This section searches 16 crystals that contain nickel for a crystal with a mean nearest-neighbour distance of 2.544 Å, to within 0.010 Å. Each candidate in turn is calculated in SIESTA 5.4.2 with vdW-DF-cx. As a guide, the known mean atomic mass of each candidate is collected in the table that follows.

| candidate | mean atomic mass (u) |
|---|---|
| HfNiGe (half-Heusler) | 103.3 |
| Co2Ni2SiGe3 (P1) | 60.2 |
| In3Ni (C2/m) | 100.8 |
| Al2InNi (P2/m) | 56.9 |
| NiIrSi (half-Heusler) | 93.0 |
| CoNi2Si2Ge (Pm) | 50.9 |
| TiNiGe (Pnma) | 59.7 |
| FeNi (CsCl type) | 57.3 |
| Ni2AgSn (Heusler) | 86.0 |
| Co6NiPt (P4/mmm) | 75.9 |
| NiSBr (Pmmn) | 56.9 |
| SrTiNi2Bi2 (R3m) | 111.8 |
| CoNiSi4 (R-3m) | 38.3 |
| InNi2Sb (P-6m2) | 88.5 |
| FeCoNiPd (Pmmm) | 70.0 |
| NiCu4Ag2 (I4mm) | 75.5 |

In the search that follows, one guide is the trend seen earlier for crystals that contain nickel: where the mean atomic mass is higher, the mean nearest-neighbour distance is mostly larger as well.

We begin with TiNiGe, which gives 2.443 Å. Being too low, the value points to a higher mean atomic mass. Accordingly, Co6NiPt (75.9 u) is calculated next, giving 2.465 Å. Since the value falls short of the target, the search moves to InNi2Sb, whose mean atomic mass of 88.5 u is higher. Its result is 2.537 Å. This crystal is the one sought, and the search ends after three runs.